Our aim is a minimum direct gap of 1.68 eV for MgCd3Te2S2 (R3m), within 0.05 eV, by choosing the thickness of a film with (11-20) faces. We find the right setting through PBEsol calculations done with Quantum ESPRESSO 7.5. Calculations can be run only at the settings 4.3, 6.5, 8.7 and 10.8 Å.

We start with 10.8 Å and obtain 1.28 eV. Since the first run sat at an extreme setting and gave too low a value, only one direction is left to search. The next run used 8.7 Å. It gave 1.53 eV. That step helped, though not enough, so we continue to 6.5 Å. The result there is 1.68 eV. That lies close enough to the target of 1.68 eV, and the search is complete after three runs.